The search covers 12 crystals of space group P3m1. The target is an effective hole mass of 1.09 mₑ with a tolerance of 0.07 mₑ, and each candidate is calculated singly with PBEsol in VASP 6.6.1.

The table below lists the minimum direct gap for each candidate. These values come from earlier calculations.

\begin{tabular}{lr}
\hline
candidate & minimum direct gap (eV) \\
\hline
B3Sb2P & 0.941 \\
Al5Ga5C6N2 & 1.005 \\
Ge5PbC6 & 1.072 \\
Mg7CdTe2S6 & 0.696 \\
YSc3Al2O9 & 3.148 \\
CdSnTeS & 0.841 \\
HgPb2Te2Se & 0.560 \\
Mg6Te5Se & 1.953 \\
ScAlIn2As4 & 0.519 \\
LuCuNCl & 2.074 \\
ZnCdSnTe3 & 1.061 \\
ScAl4BN6 & 2.332 \\
\hline
\end{tabular}

For crystals of space group P3m1, those with a larger minimum direct gap have mostly shown a larger effective hole mass in earlier results. The choice of the next candidate follows this pattern.

Mg7CdTe2S6 is calculated first. The result is 0.46 mₑ.

The target lies above this value. The next crystal should have a larger minimum direct gap, and ZnCdSnTe3, at 1.061 eV, is chosen. Its result is 0.39 mₑ.

For ZnCdSnTe3, the value moved the wrong way. The minimum direct gap alone does not determine the result. Further candidates are examined. Since the result is too low, a candidate with a larger minimum direct gap is chosen. Mg6Te5Se has a minimum direct gap of 1.953 eV and gives 0.48 mₑ.

This result is too low. A crystal with a larger minimum direct gap is taken next. This is ScAl4BN6, with a minimum direct gap of 2.332 eV, and it gives 1.07 mₑ.

It meets the target of 1.09 mₑ within the tolerance. The search ends after four runs.